Goal: find the biaxial strain in the (001) plane at which In2CdO4 (spinel) has a density of 7.05 g/cm³ within 0.01 g/cm³, using PBEsol calculations in Quantum ESPRESSO 7.5. Runs are possible only at -1.5, -0.75, 0, +0.75 and +1.5 %.

First run: +1.5 %, giving 6.91 g/cm³. So far the result is too low. Because stretching a crystal usually lowers its density, the search turns to 0 %. The run there gives 6.97 g/cm³. By a linear estimate, the target lies at about -2.00 %. Running at the nearest setting, -1.5 %, yields 7.05 g/cm³. The target of 7.05 g/cm³ is met within the tolerance, and the search is complete after three runs.